**Using biaxial strain in the (001) plane to adjust the mean nearest-neighbour distance of Sc4GaInN6 (C2/m)**

Calculations with PBE in VASP are used to answer one question: at which biaxial strain in the (001) plane does Sc4GaInN6 (C2/m) reach a mean nearest-neighbour distance of 2.1596 Å, within 0.0050 Å? Not every setting can be computed. The runs are limited to -4.5, -3, -1.5 and 0 %.

Our first run is at 0 %. It yields 2.2267 Å. Here the result is too high. Since stretching a crystal usually moves its atoms apart, we can tell where to look rather than guess. The next run uses -3 %, and it yields 2.1629 Å. This is within the tolerance of the target, so the search ends after two runs.